Goal: find which of 11 crystals of space group P2/m has a density of 4.13 g/cm³, within 0.40 g/cm³. We calculate the density one candidate at a time with r2SCAN in VASP 6.6.1. Known beforehand for all candidates, the mean atomic mass is:

\begin{tabular}{lr}
\hline
candidate & mean atomic mass (u) \\
\hline
HfTiW2O8 & 60.17 \\
Cu7AgO4 & 51.39 \\
CaAl2C2 & 23.61 \\
Y2ScInN4 & 49.20 \\
VPdTe2S2 & 79.45 \\
HfTa2N3 & 97.07 \\
Y3Sc2AlN6 & 38.97 \\
TiAl & 37.42 \\
Hf3WO8 & 70.61 \\
Ta6CN5 & 97.31 \\
CoCuPd2O4 & 49.91 \\
\hline
\end{tabular}

For crystals of space group P2/m, earlier results link a higher mean atomic mass to a higher density in most cases. That guides which candidate comes next.

We begin the search at Cu7AgO4, which yields 6.34 g/cm³. Above target, so a lower mean atomic mass is next: TiAl (37.42 u) gives 3.85 g/cm³. The result meets the target of 4.13 g/cm³, so this crystal is the answer.